### Candidates for a given band gap among crystals that contain magnesium

Among 13 crystals that contain magnesium, a crystal with a band gap of 1.87 eV, within 0.20 eV, is sought. Candidates are calculated one after the other with HSE06 in the unnamed plane-wave code. Before the values were calculated, the structures were relaxed with PBEsol.

The mean atomic mass of each candidate is already known and is listed below.

```
candidate            mean atomic mass (u)
Mg2ZrTiO6 (P4/mmm)                   28.4
Mg3Hg3Te4Se2 (P3m1)                 111.9
MgGaInO4 (R3m)                       39.0
Mg4TeSe2S (P2/m)                     51.9
Mg2SeS (P-4m2)                       39.9
MgO (rock salt)                      20.2
MgGeO3 (R-3)                         29.0
MgZnSnO3 (P3m1)                      42.7
MgSiO3 (R-3)                         20.1
MgZn3O4 (P4/mmm)                     35.6
Mg2ZnO3 (P-3m1)                      27.0
MgGeAsN (P3m1)                       46.5
MgCoO2 (Pmn2_1)                      28.8
```

The selection is guided by a trend seen in earlier results for crystals that contain magnesium: where the mean atomic mass is higher, the band gap is mostly smaller.

A first calculation was made for Mg2SeS, giving 3.84 eV.

Since the result was too high, Mg4TeSe2S was chosen next for its higher mean atomic mass of 51.9 u. A value of 1.62 eV was obtained.

From a straight line through the last two points, the target is expected at a mean atomic mass of about 50.5 u. The run was made for MgGeAsN, whose mean atomic mass of 46.5 u is closest, giving 1.64 eV.

To bring the result up, a candidate with a lower mean atomic mass is needed. The next calculation is for MgZnSnO3, with a mean atomic mass of 42.7 u, and gives 1.78 eV.

With this result, the crystal sought is identified, and the search is stopped.